Among 10 crystals that contain oxygen, we look for a minimum direct gap of 6.23 eV within 0.10 eV, calculating one candidate after another with HSE06@PBE in GPAW 26.7.0. The crystal structures had been relaxed with PBE+D3(BJ) before these calculations.

The table below lists the mean atomic mass of each candidate, which is already known:

<table>
<tr><th>candidate</th><th>structure</th><th>mean atomic mass (u)</th></tr>
<tr><td>Si3Sb2O9</td><td>P6_3/m</td><td>33.7</td></tr>
<tr><td>Mg4H2O5</td><td>P-3m1</td><td>16.3</td></tr>
<tr><td>Sn2CO2</td><td>I-4m2</td><td>56.3</td></tr>
<tr><td>Nb2O5</td><td>C2/m</td><td>38.0</td></tr>
<tr><td>GeO2</td><td>rutile</td><td>34.9</td></tr>
<tr><td>AlBiO3</td><td>R-3</td><td>56.8</td></tr>
<tr><td>ZrCdBr2O2</td><td>P4mm</td><td>65.9</td></tr>
<tr><td>MgZnH4O4</td><td>P2/m</td><td>15.8</td></tr>
<tr><td>Hg2GeO4</td><td>Fddd</td><td>76.8</td></tr>
<tr><td>ZnO</td><td>P6_3/mmc</td><td>40.7</td></tr>
</table>

Earlier results for crystals that contain oxygen show that those with a higher mean atomic mass mostly have a smaller minimum direct gap. This guides the choice of candidates.

We begin with Nb2O5, which gives 4.86 eV. Since the value is below the target, we turn to Mg4H2O5, with a lower mean atomic mass of 16.3 u. It returns 6.24 eV. The result is close enough to 6.23 eV, and this crystal completes the search.